### A screen of films that contain manganese for a chosen surface energy

Among 8 films that contain manganese, we look for a surface energy of 1.474 J/m², give or take 0.060 J/m². The candidates are calculated one after another using PBE in VASP. Here is the mean nearest-neighbour distance of each candidate, as found in earlier calculations.

| candidate | crystal structure | film | mean nearest-neighbour distance (Å) |
|---|---|---|---|
| MnFe2(010) | Cmmm | 8.0 Å | 2.3973 |
| MnCo2Pd(110) | P4mm | 5.8 Å | 2.4599 |
| MnRuP2(010) | Pmc2_1 | 6.1 Å | 2.2382 |
| MnNiTeSe(11-20) | P3m1 | 5.8 Å | 2.4369 |
| BaMn2P2(101) | I4/mmm | 7.3 Å | 2.4420 |
| MnCoNiPd(110) | Pmm2 | 8.6 Å | 2.4758 |
| MnFe2Co2(001) | C2/m | 13.6 Å | 2.4194 |
| MnZn3(0001) | P6_3/mmc | 6.5 Å | 2.7159 |

For films that contain manganese, earlier results suggest a simple guide: a larger mean nearest-neighbour distance usually comes with a lower surface energy.

First up is MnCo2Pd(110). Its surface energy is 1.843 J/m². Since the result is above the target, we pick a crystal with a larger mean nearest-neighbour distance, namely MnCoNiPd(110) (2.4758 Å). It gives 1.597 J/m². With the result above the target, the next choice is MnZn3(0001), which has a larger mean nearest-neighbour distance of 2.7159 Å. Its result is 0.993 J/m². This search ends without a hit. The guiding rule, together with the three runs made, suggests a mean nearest-neighbour distance somewhere from 2.4758 Å to 2.7159 Å, yet every candidate left to try sits outside that range. The nearest value came from MnCoNiPd(110), at 1.597 J/m².